Which of 14 crystals of four elements has an effective electron mass of 0.24 mₑ, within 0.02 mₑ? The effective electron mass is calculated for one candidate at a time, with WC in SIESTA. The crystal structures had been relaxed with r2SCAN before these calculations. For each candidate, the minimum direct gap was calculated earlier. These values appear below.

```
candidate   structure  minimum direct gap (eV)
SiGeSn2O8        Cmmm                    1.309
Al2Ga3InN6         Cm                    1.702
Ca3ZrHfO7        I4mm                    3.454
Ca3HfSnO7        I4mm                    3.384
Ba2SrTi3O9         Pm                    2.375
KScSiO4          P6_3                    4.522
Li8GeSnO8        Amm2                    3.282
Al3Ga3AsP5       P3m1                    1.416
ZnIn4P4S          R3m                    0.575
AlGaInAs3        Imm2                    0.498
Sr2HfTiO6        Amm2                    2.861
BaSrTi2O6      P4/mmm                    1.999
KYHf2O6        P4/mmm                    3.320
KYSn2O6        P4/mmm                    2.070
```

The search was guided by earlier results for crystals of four elements. In these, the effective electron mass is mostly larger where the minimum direct gap is larger.

First, BaSrTi2O6 is tried. It gives an effective electron mass of 0.55 mₑ.

This exceeds the target. SiGeSn2O8 is chosen next, since its minimum direct gap of 1.309 eV is smaller. The result is 0.23 mₑ.

This crystal is therefore the one sought.